**Finding the pressure that gives Mg (hcp) its target density**

Goal: find the pressure at which the density of Mg (hcp) reaches 2.088 g/cm³, within 0.010 g/cm³. We run r2SCAN calculations in the unnamed plane-wave code. The only settings we can calculate are 0, 2, 4, 6 and 8 GPa.

At 6 GPa the calculation returns 2.018 g/cm³. The value so far is too low. Since pressure raises the density, the next run moves to 8 GPa, which gives 2.081 g/cm³. This is within the tolerance, so the search stops here.